Screening crystals that contain indium for a target effective electron mass

Problem: find a crystal among 11 crystals that contain indium with an effective electron mass of 0.417 mₑ, within 0.010 mₑ. Method: calculate the effective electron mass with rev-vdW-DF2 in CP2K, candidate by candidate. The table below lists the minimum direct gap of every candidate, taken from earlier calculations.

| candidate | minimum direct gap (eV) |
|---|---|
| Sc2Al2InN5 (C2/m) | 1.62 |
| ScInN2 (P3m1) | 1.35 |
| LiInTe2 (P-4m2) | 0.73 |
| AlIn4P5 (R3m) | 0.67 |
| YAl2In3N6 (Cm) | 0.90 |
| LiInSeS (I2_12_12_1) | 1.71 |
| Al2Ga3InN6 (P31m) | 1.92 |
| Ga2InP3 (I-4m2) | 0.84 |
| ScInN2 (R3m) | 0.89 |
| Al3InSbP3 (Pmm2) | 0.92 |
| InCl (I4/mmm) | 1.61 |

The choice is guided by earlier results for crystals that contain indium, in which a larger minimum direct gap mostly comes with a larger effective electron mass.

1. Our first choice is ScInN2 (R3m), and its effective electron mass is 0.184 mₑ.
2. To bring the value up, we pick a crystal whose minimum direct gap is larger: Sc2Al2InN5, at 1.62 eV. The result is 0.539 mₑ.
3. A linear estimate based on the last two results points to a minimum direct gap of about 1.37 eV. We take ScInN2 (P3m1), whose minimum direct gap of 1.35 eV is closest among those left, and get 0.199 mₑ.
4. From a straight line through the two latest results, we expect the target near a minimum direct gap of 1.52 eV. The nearest remaining candidate is InCl, with 1.61 eV, which gives 0.423 mₑ.

Since this result lies within the tolerance, this crystal is the one sought.